The question addressed is at which biaxial strain in the (100) plane the volume per atom of Al2Ga4P3N3 (Cm) comes to 15.343 Å³, within 0.040 Å³. It is answered with MACE-MPA-0 calculations in MACE. Only the settings -4.5, -3, -1.5 and 0 % are available for runs.

A value of 14.880 Å³ results from the initial run at -4.5 %. Because stretching a crystal usually gives it more volume, and the value so far is too low, the search was moved to -3 %. A value of 15.117 Å³ was found. A linear estimate from the last two runs places the target at about -1.6 %. The run is made at -1.5 %, the nearest available setting, and gives 15.360 Å³. The target of 15.343 Å³ is thereby met within the tolerance. No further runs are needed.